Using VASP 6.6.1 and LDA, we sought the biaxial strain in the (0001) plane at which the density of Hf2NbCr2N5 (R3m) comes to 10.818 g/cm³, with a tolerance of 0.020 g/cm³. No setting other than -3, -2, -1 and 0 % can be run.

Starting at 0 %, we obtain 10.610 g/cm³.

So far the result is too low, and stretching a crystal usually lowers its density. The search therefore moves to -2 %, with 10.831 g/cm³. The target, 10.818 g/cm³, is met within tolerance, and the search ends.